The target is an elastic constant C11 of 78.56 GPa, within 9.00 GPa, among 15 crystals that contain strontium. Each candidate is calculated separately with SevenNet-l3i5 in SevenNet 0.13.0.

The mean nearest-neighbour distance of the candidates, taken from earlier calculations, is listed below.

```
candidate	structure	mean nearest-neighbour distance (Å)
SrCa2N2	P-3m1	2.4911
SrTi2PbO6	Fm-3m	2.1417
SrCaFe2O6	P4/mmm	2.0896
SrLi4CS	P-6m2	2.2999
Sr3MgNb2O9	P-3m1	2.1614
SrAl2PbO6	P4/mmm	2.0677
BaSr2Hf3O9	P-3m1	2.2411
SrHfI2	P-3m1	3.1386
Sr2NiCuSb2	P-6m2	2.8479
Sr3ZnFe2O6	P4/mmm	2.1888
SrHfCu10	P6/mmm	2.5494
BaSrTa2O6	P4/mmm	2.2111
SrTiGaIr	F-43m	2.8470
SrHfO2F2	R3m	2.1862
SrPbF4	R-3m	2.5441
```

Earlier results for crystals that contain strontium show that those with a larger mean nearest-neighbour distance mostly have lower values of elastic constant C11. This guides the choice.

The first candidate is SrCaFe2O6, with an elastic constant C11 of 201.24 GPa.

The value is too high, so SrPbF4 is tried next for its larger mean nearest-neighbour distance of 2.5441 Å. It gives 102.45 GPa.

Through the last two results, a straight line meets the target near a mean nearest-neighbour distance of 2.6540 Å. SrHfCu10, with 2.5494 Å, is closest of those left and gives 152.70 GPa.

SrHfCu10 does not follow the rule of thumb: its result is further from the target. Other factors besides the mean nearest-neighbour distance play a part, and the search continues. Since the result is too high, the next candidate has a larger mean nearest-neighbour distance. SrTiGaIr, with 2.8470 Å, gives 145.47 GPa.

This is more than the target, which points toward a larger mean nearest-neighbour distance. SrHfI2, with 3.1386 Å, gives 78.64 GPa.

The search therefore ends here with the crystal sought.